The aim is to find the pressure at which the shortest interatomic distance of Nb (bcc) equals 2.865 Å to within 0.002 Å. I use r2SCAN calculations carried out with the unnamed plane-wave code. Only the settings -2, -1, 0, 0.9, 2.1, 4.5, 9, 15, 22.5 and 30 GPa could be computed, so the answer has to be chosen from among them.

At 0 GPa, the first calculation yields 2.860 Å.

At this point my result was too low. It is known that pressure usually brings the atoms closer together, so the next setting I chose was -2 GPa, and it yielded 2.872 Å.

Drawing a straight line through the two most recent results, I place the target at about -0.83 GPa. The calculation at -1 GPa, the closest setting available, yields 2.866 Å.

This is close enough to 2.865 Å to meet the tolerance, and I stopped there.